## Searching crystals of space group R3 for a given elastic constant C44

Here 11 crystals of space group R3 are searched for an elastic constant C44 of 54.5 GPa, within 2.0 GPa. SevenNet-0 runs in SevenNet take them one after another.

The formation energy of every candidate is known from earlier calculations and listed below.

```
candidate       formation energy (eV/atom)
TaWMoN3                              -0.52
Li2Ta3NbAg2O12                       -2.31
AlGa2InS6                            -0.60
Ba3CaMg2B3O9F3                       -3.01
GaIn2BiSe6                           -0.38
MgZn5Te6                             -0.56
Mg2ZrSiO6                            -2.84
LiGaSn2O6                            -1.75
YScAl2O6                             -3.28
MgZnGeSnO6                           -1.85
AlInO3                               -2.19
```

Among crystals of space group R3, those with a higher formation energy mostly have a lower elastic constant C44, according to earlier results. The choice follows that.

Starting with AlGa2InS6 gives 15.1 GPa. To bring the value up, the next candidate has a lower formation energy: AlInO3 (-2.19 eV/atom). It returns 53.4 GPa. That matches 54.5 GPa within the tolerance, so this is the crystal.